### Selecting among crystals of space group Pm-3m that contain sulfur by Grüneisen parameter

Calculations with PBEsol in Quantum ESPRESSO are used to find, among 11 crystals of space group Pm-3m that contain sulfur, one whose Grüneisen parameter is 1.941 within 0.030. Candidates are taken one at a time. Previous calculations give the bulk modulus for each of the candidates. These values are set out in the table that follows.

```
candidate  bulk modulus (GPa)
BaSr3S4                  51.2
Sc4SN3                  175.9
YPb3S4                   65.6
Sr4SeS3                  51.1
Ca3MgS4                  64.5
Ba3SrS4                  47.9
Y4SeS3                   99.7
Ba4TeS3                  42.2
Ca4SeS3                  59.0
YSc3S4                  107.8
CaMg3S4                  72.4
```

Earlier results for crystals of space group Pm-3m that contain sulfur show that those with a higher bulk modulus mostly have a larger Grüneisen parameter. This trend, which holds for crystals of space group Pm-3m that contain sulfur, guides the choice of candidates.

First, Sr4SeS3 is calculated, giving a Grüneisen parameter of 1.473. The value is too low. A crystal with a higher bulk modulus is taken next, YSc3S4 (107.8 GPa), and gives 1.930. The target is reached with YSc3S4, at 1.930.